Setting biaxial strain in the (100) plane to obtain a target net spin moment per atom for Fe5CoB6 (Amm2)

Runs with PBE in VASP were made to find the biaxial strain in the (100) plane at which Fe5CoB6 (Amm2) had a net spin moment per atom of 0.56 μB, within 0.01 μB. Runs were possible only at the following settings: 0, +1.2, +2.4 and +3.6 %.

The first run, at +2.4 %, gave 0.61 μB.

As the value exceeded the target and one run could not show the direction, a second run was made at 0 %. It returned 0.51 μB.

From the last two runs, a linear estimate placed the target near +1.2 %. The nearest available setting, +1.2 %, gave 0.56 μB.

This was within the tolerance of the target, and the search ended after three runs.